I search 8 crystals that contain bromine for a minimum direct gap of 5.9 eV, within 0.2 eV, calculating each candidate in turn with PBEsol0 in PySCF 2.15.1. For the structures, I used the result of a relaxation with PBEsol done before these runs.

Below, each candidate is listed with its mean atomic mass, which I already have.

| candidate | mean atomic mass (u) |
|---|---|
| LiBr (rock salt) | 43.4 |
| RbGeI2Br (Cm) | 98.4 |
| LiBr (wurtzite) | 43.4 |
| Cs2IBr (Heusler) | 118.2 |
| CsGeI2Br (Cm) | 107.8 |
| TlGeI2Br (Cm) | 122.1 |
| LaBrCl2 (Pm) | 72.4 |
| LiBr (CsCl type) | 43.4 |

In earlier results for crystals that contain bromine, the minimum direct gap mostly went down when the mean atomic mass went up. This guides the search. For RbGeI2Br, the first candidate, the minimum direct gap comes out as 1.9 eV. Too low, so I move to a lower mean atomic mass and pick LiBr (rock salt) (43.4 u). The result is 6.9 eV. Too high, so I move to a higher mean atomic mass and pick LaBrCl2 (72.4 u). The result is 5.9 eV. This is the crystal I was looking for, so the search ends here.